At which biaxial strain in the (001) plane does Al8Cu3Rh (C2) reach an in-plane stress of 3.63 GPa, within 0.40 GPa? We settle this with MACE-MPA-0 calculations done in MACE 0.3.16. The setup allows runs at -2.4, -1.2, +1.2 and +2.4 % only, and nothing in between.

Our first calculation was done at -2.4 %. It gives -4.28 GPa. Our current value was too low. Physics helps here: more stretching needs more tensile stress. That fixes the side of the next setting, -1.2 %, and the run there gave -2.10 GPa. Drawing a straight line through the last two results puts the target at roughly +2.0 %. The next run was therefore at +2.4 %, the nearest available setting, and gives 3.66 GPa. That meets the target of 3.63 GPa within the tolerance, which ends the search after three runs.

Here is the full list of runs described in this section, in the order in which they were carried out.

| strain (%) | in-plane stress (GPa) |
|---|---|
| -2.4 | -4.28 |
| -1.2 | -2.10 |
| 2.4 | 3.66 |